Crystals that contain silicon screened for minimum direct gap

The task is to identify which of 11 crystals that contain silicon has a minimum direct gap within 0.10 eV of 6.81 eV, calculating the minimum direct gap with r2SCAN in VASP 6.6.1 for one candidate at a time. The geometries come from a prior relaxation with PBEsol. Already available is the mean atomic mass of every candidate, as shown below.

```
candidate  structure  mean atomic mass (u)
Si3Ge3N8          Cc                 29.59
MgSiO3          Pnma                 20.08
Ti2SiO6           C2                 24.42
Si3Ge2Sn        Imm2                 58.04
Si5Sn           P3m1                 43.19
Si7Ge           Amm2                 33.65
Si3Ge           Fmm2                 39.22
Mg2SiSnN4        I-4                 31.43
SiPb6O8       P6_3mc                 93.29
SiGe7           C2/m                 67.06
SiSn3C4        P-43m                 54.03
```

Earlier results show a trend for crystals that contain silicon. Those whose mean atomic mass is higher mostly have a smaller minimum direct gap, and this guides the selection. Candidate 1, SiPb6O8, yields 2.71 eV. To bring the value up, Si5Sn is chosen for its lower mean atomic mass of 43.19 u. It yields 0.67 eV. Against expectation, Si5Sn moves the result away from the target. The mean atomic mass is therefore not the only factor, and further candidates follow. To bring the value up, MgSiO3 is chosen for its lower mean atomic mass of 20.08 u. It yields 6.81 eV. This crystal meets the target of 6.81 eV, and the search stops here.